Crystals of space group P4/mmm: screening by mean nearest-neighbour distance

Target: a mean nearest-neighbour distance of 2.618 Å (within 0.030 Å) among 12 crystals of space group P4/mmm. Candidates are calculated one at a time with LDA using VASP 6.6.1. The mean atomic mass is already known for each candidate:

```
candidate  mean atomic mass (u)
YInF6                        40
BaNaTi2O6                    35
Sr2ZrMnO6                    42
Al5AgWMo                     65
HfNbPb2O6                    78
ZnPbSeS                      96
Li5TiAs2N                    27
CaSn2PbO6                    58
GeSb                         97
Ba2HfNbO6                    64
Ca2TiRuO6                    33
Mg3ZnO4                      25
```

Within crystals of space group P4/mmm, earlier data link a higher mean atomic mass with a larger mean nearest-neighbour distance in most cases. This guides the choice, and the rule is not applied beyond crystals of space group P4/mmm.

A first calculation for GeSb yields 2.866 Å. Too high: the search moves to a lower mean atomic mass, choosing HfNbPb2O6 (78 u). The result is 2.178 Å. The last two results, joined by a straight line, point to a mean atomic mass of about 90 u. Of the remaining crystals, ZnPbSeS (96 u) is nearest, with 2.773 Å. Search result: none. The expected mean atomic mass lies between 78 u and 96 u, according to the search rule and the values computed so far. None of the untried candidates has a mean atomic mass in this range. The closest value, 2.773 Å, belongs to ZnPbSeS.